Finding a target mean nearest-neighbour distance among crystals of space group P-43m

Candidates come from a set of 15 crystals of space group P-43m, and PBEsol calculations in VASP give the mean nearest-neighbour distance of each in turn until one reaches 2.0506 Å, within 0.0300 Å.

The table below lists the known mean atomic mass for every candidate.

```json
[
  {"candidate": "ZrHf3O8", "mean atomic mass (u)": 62.89},
  {"candidate": "YSc3Pt4Sb4", "mean atomic mass (u)": 124.26},
  {"candidate": "AlP3N4", "mean atomic mass (u)": 21.99},
  {"candidate": "Mg4TiN4", "mean atomic mass (u)": 22.35},
  {"candidate": "Al3BP4", "mean atomic mass (u)": 26.96},
  {"candidate": "Li3NbS4", "mean atomic mass (u)": 30.25},
  {"candidate": "Si3Sb4", "mean atomic mass (u)": 81.61},
  {"candidate": "Mg4NiAg3Sb4", "mean atomic mass (u)": 80.55},
  {"candidate": "Mg7CdSi4", "mean atomic mass (u)": 32.91},
  {"candidate": "Pr3BePSe4", "mean atomic mass (u)": 86.51},
  {"candidate": "Cd3HgSe4", "mean atomic mass (u)": 106.71},
  {"candidate": "GaIn3Bi4", "mean atomic mass (u)": 156.26},
  {"candidate": "Cu4NF", "mean atomic mass (u)": 47.86},
  {"candidate": "Zn3CdTe4", "mean atomic mass (u)": 102.37},
  {"candidate": "SrLiIn3P4", "mean atomic mass (u)": 62.55}
]
```

The search draws on earlier results for crystals of space group P-43m, which show that a higher mean atomic mass mostly comes with a larger mean nearest-neighbour distance.

The search begins with AlP3N4. Its mean nearest-neighbour distance comes out at 1.9249 Å. This is too low, so the next candidate has a higher mean atomic mass: Mg7CdSi4, at 32.91 u. It gives 2.7301 Å. Joining the last two results by a straight line gives a mean atomic mass of roughly 23.69 u. We take Mg4TiN4 (22.35 u), the nearest candidate left, and obtain 2.0671 Å. This crystal matches the target of 2.0506 Å, so no further candidate is needed.